Task: find the strain along [0001] under uniaxial stress at which the volume per atom of Sc2Al2In3N7 (R3m) reaches 11.32 Å³, within 0.01 Å³. Calculations use PET-OMat-S in UPET. Results can be obtained only for 0, +0.5, +1 and +1.5 %.

First run, at 0 %: 11.29 Å³.

It is known that stretching a crystal usually gives it more volume. The value is too low, so +0.5 % is the next setting. It gives 11.32 Å³. The result is close enough to 11.32 Å³. The search ends here, after two runs.